Among 14 crystals that contain silicon we look for a crystal whose effective hole mass is 2.30 mₑ to within 0.07 mₑ. Each candidate is calculated separately with WC, using GPAW. Structural relaxation preceded the calculations and was done with PBEsol.

Values of band gap, known from earlier calculations, are as follows for each candidate.

| candidate | band gap (eV) |
|---|---|
| SiGeSnN4 (Cm) | 1.087 |
| Si2SnPbS6 (R3) | 1.139 |
| Si2As2O (Cmc2_1) | 1.005 |
| SiGeSn2O6 (R3) | 1.981 |
| SiSnS3 (R3c) | 0.829 |
| Si3GeO8 (C2) | 4.852 |
| SiGeSn2O8 (Cmmm) | 1.399 |
| HfSiGeSnO8 (Imm2) | 1.956 |
| Si2GeSnO8 (Cmm2) | 2.173 |
| Mg2SiGeO6 (Cc) | 3.257 |
| Si2P2O (Cmc2_1) | 1.245 |
| ZrSi7C8 (P3m1) | 0.802 |
| ZrSiC2 (P3m1) | 0.569 |
| Si2SnPbO8 (Imm2) | 1.036 |

Among crystals that contain silicon, earlier results show a common trend: the larger the band gap, the larger the effective hole mass, in most cases. This trend directs the search.

The calculation for ZrSiC2, the first candidate, gives an effective hole mass of 0.73 mₑ. This is too low, so a crystal with a larger band gap is taken next: Mg2SiGeO6, with 3.257 eV. It gives 2.30 mₑ. This crystal is the one sought, and the search ends.